Using PBE in VASP 6.6.1, we look for the strain along [001] under uniaxial stress at which the mean nearest-neighbour distance of TiNbAl3Cu3 (P-4m2) comes to 2.7028 Å, with a tolerance of 0.0006 Å. For this question, the available settings are -3, -2, -1 and 0 %, and we cannot compute any values in between.

At 0 %, our first run yields 2.7069 Å.

The current value is too high, and stretching a crystal usually moves its atoms apart. The next setting is therefore -2 %. It returns 2.6981 Å.

We fit a straight line to the last two runs and find the target at roughly -0.9 %. Running at -1 %, the nearest available setting, gives 2.7025 Å.

This lies within the tolerance of the target, so the search ends after three runs.